# Which of the crystals of space group R-3m that contain oxygen has the required band gap

Which of 8 crystals of space group R-3m that contain oxygen has a band gap of 1.58 eV, within 0.20 eV? We calculated the band gap for one candidate at a time with rSCAN in VASP 6.6.1. Relaxation of the structures had been done with PBEsol ahead of these runs. Known values of the mean atomic mass for the candidates are as follows.

\begin{tabular}{lr}
\hline
candidate & mean atomic mass (u) \\
\hline
NaRhO2 & 39.5 \\
NaCrO2 & 26.7 \\
LiAlO2 & 16.5 \\
Nb2CO & 53.5 \\
Zr3HfO8 & 48.3 \\
MgO & 20.2 \\
Fe2CoNi3O8 & 33.9 \\
NaFeO2 & 27.7 \\
\hline
\end{tabular}

For crystals of space group R-3m that contain oxygen, earlier results show that a higher mean atomic mass mostly goes with a smaller band gap. The choice of candidate follows this.

First up is MgO: its band gap comes out at 4.90 eV. The result is above the target, so we moved to NaRhO2, whose mean atomic mass is higher at 39.5 u. It gives 1.66 eV. So this is the one, and the search is complete after two runs.